Which share of La replaced by Y brings the lattice parameter c of LaCd (CsCl type) to 6.6839 Å, within 0.0100 Å, can be answered with PBEsol calculations in VASP, and that is what was done here. The choice is restricted to 0, 33.3, 66.7 and 100 %, since those are the only settings at which runs can be made.

Starting at 66.7 %, the calculation yields 6.5102 Å.

That is lower than wanted. To find out in which direction to move, a second run was done at 0 %, with the result 6.6894 Å.

This is close enough to the target of 6.6839 Å, and the search ends after two runs.

Interpolated from the runs, exactly 6.6839 Å corresponds to around 2.0 %.